## Finding the biaxial strain in its plane that gives InSe (single layer) a target electron affinity

Here we search for the biaxial strain in its plane that brings the electron affinity of InSe (single layer) to 4.26 eV within 0.02 eV, using PBEsol in Quantum ESPRESSO 7.5. The available settings are -1.5, -0.75, 0, +0.75 and +1.5 %, and no others can be used for a run.

Our first calculation is at 0 %. It gives 4.36 eV. The value is above the target, but one run does not show the direction. So we try +0.75 %, which gives 4.45 eV. Fitting a straight line through the last two results gives about −0.83 %. The next run is at −0.75 %, as close as we can get, and it gives 4.27 eV. That is within the tolerance, and the search ends here.

The table below lists every run described above, in the order in which it was made.

| strain (%) | electron affinity (eV) |
|---|---|
| 0 | 4.36 |
| 0.75 | 4.45 |
| −0.75 | 4.27 |